**Finding a target ionisation energy among films with (110) faces**

We look for a crystal with an ionisation energy of 5.18 eV, allowing 0.10 eV, among 14 films with (110) faces. One candidate at a time is calculated with PBEsol in VASP.

Values of the band gap for all candidates, known from earlier calculations, are given here.

```json
[
  {"candidate": "ZnSnAs2(110)", "crystal structure": "I-42d", "film": "4.1 Å", "band gap (eV)": 0.86},
  {"candidate": "HfO2(110)", "crystal structure": "I4_1/amd", "film": "7.0 Å", "band gap (eV)": 3.42},
  {"candidate": "K3Sb(110)", "crystal structure": "Fm-3m", "film": "11.9 Å", "band gap (eV)": 0.40},
  {"candidate": "LiAlH4(110)", "crystal structure": "P-43m", "film": "5.7 Å", "band gap (eV)": 4.40},
  {"candidate": "KNaSe(110)", "crystal structure": "half-Heusler", "film": "7.7 Å", "band gap (eV)": 1.77},
  {"candidate": "RbK2Cl3(110)", "crystal structure": "I4/mmm", "film": "9.5 Å", "band gap (eV)": 4.90},
  {"candidate": "BN(110)", "crystal structure": "zinc blende", "film": "14.0 Å", "band gap (eV)": 2.40},
  {"candidate": "Mg4ZnO5(110)", "crystal structure": "C2/m", "film": "11.3 Å", "band gap (eV)": 1.84},
  {"candidate": "CaYAsS(110)", "crystal structure": "P4/mmm", "film": "5.7 Å", "band gap (eV)": 0.67},
  {"candidate": "SiGe7(110)", "crystal structure": "C2/m", "film": "13.0 Å, H-capped", "band gap (eV)": 0.49},
  {"candidate": "LiCl(110)", "crystal structure": "rock salt", "film": "3.6 Å", "band gap (eV)": 5.25},
  {"candidate": "ScAlN2(110)", "crystal structure": "P4/mmm", "film": "12.9 Å", "band gap (eV)": 1.14},
  {"candidate": "LiI(110)", "crystal structure": "rock salt", "film": "4.2 Å", "band gap (eV)": 3.83},
  {"candidate": "CsRbCl2(110)", "crystal structure": "P4/mmm", "film": "6.7 Å", "band gap (eV)": 4.61}
]
```

Earlier data on films with (110) faces show a tendency that helps here. Those with a larger band gap mostly also have a higher ionisation energy, and the next candidate is chosen accordingly.

1. The search starts with KNaSe(110), which gives 3.97 eV.
2. Since the result lies below the target, we turn to a crystal with a larger band gap. This is LiI(110), at 3.83 eV, and it gives 5.96 eV.
3. Joining the last two results by a straight line, the target falls at a band gap of roughly 3.02 eV. Among those left, HfO2(110) with 3.42 eV is nearest, and its result is 5.93 eV.
4. Since the result lies above the target, we turn to a crystal with a smaller band gap. This is BN(110), at 2.40 eV, and it gives 6.71 eV.
5. The rule of thumb fails for BN(110), whose result lies further from the target. Something besides the band gap plays a part, and the search continues. Since the result lies above the target, we turn to a crystal with a smaller band gap. This is Mg4ZnO5(110), at 1.84 eV, and it gives 5.09 eV.

This is close enough to 5.18 eV, so this crystal is the answer to the search.